## Screening crystals that contain oxygen for a target density

This search looks for a crystal with a density of 7.378 g/cm³, within 0.100 g/cm³, among 10 crystals that contain oxygen. Each candidate is calculated separately with SevenNet-0 as implemented in SevenNet. For each candidate, the mean atomic mass is known in advance. The values are as follows.

\begin{tabular}{lrr}
\hline
candidate & structure & mean atomic mass (u) \\
\hline
LaNbO4 & P2\_1/c & 49.3 \\
SrLi2TaNbO7 & P4/mmm & 40.6 \\
BaZrHfPbO6 & P4mm & 71.0 \\
Ba2BiSbO6 & R-3 & 70.1 \\
Hf2N2O & C2/c & 80.2 \\
CaSnO3 & R-3 & 41.4 \\
Sc2AlGaSiO8 & Cm & 26.4 \\
HfWO5 & Pm & 63.2 \\
ZrGe3O8 & Pmmm & 36.4 \\
HfSi3PbO9 & P-6c2 & 43.9 \\
\hline
\end{tabular}

Within crystals that contain oxygen, earlier results associate a higher mean atomic mass mostly with a higher density, which guides the choice.

1. For the first candidate, Hf2N2O, the density comes out as 10.526 g/cm³.
2. As the result lies above the target, LaNbO4 is chosen next for its lower mean atomic mass of 49.3 u. It yields 5.605 g/cm³.
3. From the last two results, a linear estimate locates the target at a mean atomic mass of about 60.4 u. HfWO5, at 63.2 u, is the closest candidate left and gives 7.322 g/cm³.

This lies within the tolerance, which identifies this crystal as the one sought.